Search among sheets that contain carbon for a given density of states near the Fermi level

The task is to find which of 12 sheets that contain carbon has a density of states near the Fermi level of 0.278 states/eV per atom, within 0.010 states/eV per atom. The density of states near the Fermi level is calculated for one candidate at a time with rev-vdW-DF2 in VASP.

For each candidate, the mean nearest-neighbour distance is available from earlier work and is summarised here.

```
candidate,form,mean nearest-neighbour distance (Å)
Si2SnC3,2 layers,1.837
Si2Pb3C3,single layer,2.048
Si4SnPbC4,2 layers,2.029
Si4Ge2SnC3,2 layers,2.036
Ti2Te2C,single layer,2.378
Ge2C3,single layer,1.806
SiSnPbC,2 layers,2.212
Si3SnPbC3,single layer,2.062
SiPb3C2,2 layers,2.261
GePbTeC,2 layers,2.289
Pb3SeC,2 layers,2.667
Ge2PbC3,single layer,1.962
```

Among sheets that contain carbon, a larger mean nearest-neighbour distance has in earlier results mostly gone with a higher density of states near the Fermi level, and the selection is made accordingly.

First, SiPb3C2 was calculated, giving 0.299 states/eV per atom. The result exceeds the target. The next candidate is therefore SiSnPbC, whose mean nearest-neighbour distance is smaller at 2.212 Å. Its result was 0.274 states/eV per atom. The result matches the target of 0.278 states/eV per atom, so this is the crystal that was looked for. The search took two runs.